# Finding the biaxial strain in the (001) plane that gives AlBN2 (P-4m2) its target minimum direct gap

This part of the work searches over biaxial strain in the (001) plane for AlBN2 (P-4m2) until its minimum direct gap matches 2.665 eV to within 0.010 eV, using LDA calculations in FLEUR MaX-R8.1. Before these calculations, we relaxed all structures with PBEsol. For now, the set of settings we can run is limited to 0, +1.5, +3 and +4.5 %.

Starting from 0 %, we get 2.958 eV. A value that is too high from the very end of the range narrows things down to one side. Our next run therefore used +3 %, and it returned 2.749 eV. The linear estimate from the two most recent runs is about +4.2 %, so we went to the nearest available setting, +4.5 %. That gives 2.661 eV. We are now within the tolerance of the target, so no further runs are needed. In total the search took three runs.